The transverse strain of TaC (rock salt) is to be brought to 0.237 %, within 0.040 %, by choice of the strain along [111] under uniaxial stress. Runs at several settings are calculated with PBEsol in VASP. The runs are restricted to -1.5, -0.75, +0.75 and +1.5 %.

A first run at +1.5 % gives -0.426 %. Because a crystal that is stretched in one direction usually shrinks across it, a value that is too low indicates on which side the next setting should lie. The setting -0.75 % was taken and yielded 0.223 %. Since the tolerance is satisfied, the search stops at this point, after two runs.